I looked for the share of Si replaced by Pb that brings the density of Si3Ge4Sn (Amm2) to 6.758 g/cm³, within 0.100 g/cm³, using PET-MAD-S 1.6 in UPET 0.3.1. For reference, the setup only allows runs at 0, 33.3, 66.7 and 100 %.

First run: 33.3 %, giving 5.430 g/cm³.

The value is below the target, but a single run doesn't show the direction. A second run at 0 % gives 4.429 g/cm³.

A straight line through the last two runs hits the target at about 77 %. The nearest setting available is 66.7 %, which gives 6.220 g/cm³.

Going by a straight line through the previous two points, the target should be near 87 %. At 100 %, the nearest setting on offer, the result is 6.806 g/cm³.

That sits within the tolerance of the target, so no further runs are needed. Total: four runs.